### Cd (hcp): finding the biaxial strain in the (0001) plane that gives the wanted volume per atom

We want the volume per atom of Cd (hcp) to be 22.44 Å³, give or take 0.04 Å³. The setting we change is the biaxial strain in the (0001) plane. Each run is a PBE calculation in GPAW. Keep the available settings in mind. They are -2, -1, 0, +1 and +2 %, and nothing in between.

We start at -2 %. The result is 21.90 Å³. With the value too low, we look to what we know: stretching a crystal usually gives it more volume. This points to -1 %, which gives 22.11 Å³. Draw a straight line through the last two results. It hits the target near +0.6 %. We run at +1 %, the closest setting we have, and get 22.69 Å³. A straight line through the last two runs reaches the target at about +0.1 %. The nearest available setting is 0 %. It gives 22.45 Å³. That is within the tolerance, so the search stops here.